# Searching crystals of space group I-42m that contain oxygen for a given minimum direct gap

Which of 10 crystals of space group I-42m that contain oxygen has a minimum direct gap of 1.8 eV, within 0.1 eV? The minimum direct gap was calculated for one candidate at a time with PBE in the unnamed code.

Earlier calculations provide the formation energy for every candidate, as given in the following table.

\begin{tabular}{lr}
\hline
candidate & formation energy (eV/atom) \\
\hline
SrHf2PbO6 & -2.9103 \\
Hf3SnO8 & -2.9316 \\
SrTi2PbO6 & -2.7075 \\
SrCaSn2O6 & -2.1701 \\
Hf3TiO8 & -3.3147 \\
SrTi2SnO6 & -2.6663 \\
SrZr2PbO6 & -2.8677 \\
LuYAl2O6 & -3.2063 \\
SrCaTi2O6 & -3.1262 \\
YAl2BiO6 & -2.6261 \\
\hline
\end{tabular}

Among crystals of space group I-42m that contain oxygen, a higher formation energy has in earlier results mostly gone together with a smaller minimum direct gap, and the search makes use of this. The value obtained for SrTi2PbO6, the starting candidate, is 2.0 eV. To lower the result, a candidate with a higher formation energy is needed. YAl2BiO6, at -2.6261 eV/atom, gives 2.7 eV. Against the rule of thumb, YAl2BiO6 takes the result further from the target. This indicates that the formation energy does not account for everything, and the search is continued. The next candidate is SrCaSn2O6, selected for its higher formation energy of -2.1701 eV/atom, since the previous value was too high. Its result is 1.8 eV. This crystal meets the target within the tolerance and is the one sought.